**Finding a crystal with a chosen Young's modulus among crystals that contain phosphorus**

Among 11 crystals that contain phosphorus, we search for one with a Young's modulus of 291.4 GPa within 6.0 GPa, calculating each candidate separately with PET-OMat-S in UPET 0.3.1.

Earlier calculations give the following values of mean nearest-neighbour distance for the candidates.

```
candidate,structure,mean nearest-neighbour distance (Å)
SrLiGaP2,I-4m2,2.63
Al3Sb2P,P3m1,2.55
Zr2Co2SbP,R3m,2.47
In12BiSb2As3P6,P1,2.63
ZnSiAsP,Cc,2.33
Mg3PH3,Pm-3m,2.41
AlGa5As4P2,P1,2.42
AlGa5As3P3,Pmm2,2.43
Mg2PCl,P-6m2,2.60
Al5As3P2,Cm,2.42
NbCo2ReP2,Pmn2_1,2.27
```

The choice was guided by earlier results for crystals that contain phosphorus, among which those with a larger mean nearest-neighbour distance mostly have a lower Young's modulus.

We start with Al3Sb2P, which gives a Young's modulus of 76.1 GPa. Since the value is too low, the next candidate is ZnSiAsP, with a smaller mean nearest-neighbour distance of 2.33 Å. Its result is 120.0 GPa. The value lies below the target. The next candidate, NbCo2ReP2, has a smaller mean nearest-neighbour distance of 2.27 Å and gives 288.2 GPa. The search stopped here, since this crystal gives the required value within the tolerance.